Finding the pressure that gives ZrTiO4 (R-3m) the right lattice parameter c

To settle which pressure yields a lattice parameter c of 16.80 Å for ZrTiO4 (R-3m), within 0.01 Å, a series of PBEsol calculations was run in GPAW 26.7.0. Runs are available at 0, 3, 6 and 9 GPa and at no other settings.

To begin with, a run at 6 GPa gives 16.67 Å. It is known that pressure usually shortens the lattice parameters. Since the value found so far is too low, the search shifts accordingly to 0 GPa, where the result is 16.80 Å. With that, the target of 16.80 Å is met within the tolerance, and two runs turned out to be enough.